On the choice of biaxial strain in the (0001) plane for a given mean nearest-neighbour distance of GaGe2SbTe5 (P3m1)

Calculations with rev-vdW-DF2, performed in VASP, are used to determine the biaxial strain in the (0001) plane at which the mean nearest-neighbour distance of GaGe2SbTe5 (P3m1) equals 2.9386 Å to within 0.0030 Å. Calculations are available only at the following settings: -2.4, -1.2, 0, +1.2 and +2.4 %.

The initial setting is 0 %. This gives 2.9282 Å. The result up to this point is too low. Given that stretching a crystal usually moves its atoms apart, the setting +2.4 % is examined next. It gives 2.9526 Å. According to a linear estimate based on the last two runs, the target should be met at about +1.0 %. At +1.2 %, the nearest setting that can be used, the result is 2.9405 Å. This value satisfies the tolerance, and the search therefore ends.

For reference, all runs discussed so far are collected below, in chronological order.

```
strain (%)	mean nearest-neighbour distance (Å)
0	2.9282
2.4	2.9526
1.2	2.9405
```